Finding the strain along [0001] under uniaxial stress that gives Al4C3 (R-3m) a chosen band gap

Our task is to find the strain along [0001] under uniaxial stress at which Al4C3 (R-3m) has a band gap of 1.29 eV, within 0.01 eV. Calculations with LDA, run in ABINIT 10.8.3, will answer it. The crystal structures used here had been relaxed beforehand with PBEsol. The choice is restricted to 0, +1, +2 and +3 %, since these are the only settings at which a run can be made.

The search opens with a run at 0 %, which gives 1.31 eV. An extreme setting was used first, and it produced a value above what we want. The search can only go one way from there. The next run, with +1 %, gives 1.29 eV. This meets the tolerance, and no further runs are needed.